For 10 films with (010) faces, the question is which one has an ionisation energy of 3.5 eV within 0.2 eV. Runs use HSE06@PBE with GPAW 26.7.0, one crystal at a time. Before these calculations, all structures had been relaxed with r2SCAN. The table lists the band gap of every candidate, taken from earlier calculations.

```
candidate     crystal structure    film  band gap (eV)
Ga4InP5(010)                 Cm   3.9 Å           2.57
Sr3P4(010)                 Fdd2   8.6 Å           1.69
NaHO(010)                P2_1/m   6.7 Å           4.29
GeSe2O6(010)             P2_1/c   7.0 Å           5.01
CaF2(010)                Pmc2_1  12.5 Å           8.02
MgPbS2(010)                Pmmn   8.5 Å           1.94
NaNO2(010)                 Imm2   8.1 Å           3.74
CsO(010)                   Immm   6.4 Å           2.57
AlB2N3(010)                  Cc  12.1 Å           3.81
AlIn2P3(010)                 Cc   7.0 Å           2.25
```

Earlier results for films with (010) faces show that those with a larger band gap mostly have a higher ionisation energy. This trend guides the choice of candidates, and it applies only to films with (010) faces.

GeSe2O6(010) comes first and gives 8.6 eV. The next candidate, Sr3P4(010), has a smaller band gap of 1.69 eV and gives 3.5 eV. This crystal is the one sought, and the search ends after two runs.